We want to find the biaxial strain in the (001) plane at which the density of Cd3SeS2 (P2/m) reaches 6.50 g/cm³, within 0.01 g/cm³. We answer this with calculations using PBEsol in VASP 6.6.1. The runs are limited to -2.4, -1.6, -0.8 and 0 %.

The first result, at 0 %, is 6.44 g/cm³. The value so far is too low. We know that stretching a crystal usually lowers its density. So the next run used -1.6 %. It gave 6.55 g/cm³. A straight line through the last two runs reaches the target at about -0.87 %. The nearest setting we can use is -0.8 %. It gives 6.50 g/cm³. That is close enough to the target of 6.50 g/cm³. The search stops here.